We asked at which pressure the minimum direct gap of CdSnO2 (P4mm) reaches 1.106 eV, to within 0.010 eV, and answered this with LDA (VWN) calculations in FLEUR. The crystal structures used here had been relaxed beforehand with PBE+D3(BJ). Only the settings 0, 1.5, 3 and 4.5 GPa are accessible in these calculations.

A first run at 1.5 GPa gives 1.077 eV. This falls short of the target. A second run, at 4.5 GPa, is needed to see which way the value moves, and it gives 1.026 eV. Fitting a straight line to the last two points gives an estimate of about -0.2 GPa. The next run is at the nearest available setting, 0 GPa, and gives 1.148 eV. Settings 0 GPa and 1.5 GPa are adjacent, and their results enclose the target of 1.106 eV. Neither is close enough, however. The best available choice is 1.5 GPa, which gives 1.077 eV. Drawing a straight line between the two results, one would expect the target near 0.9 GPa.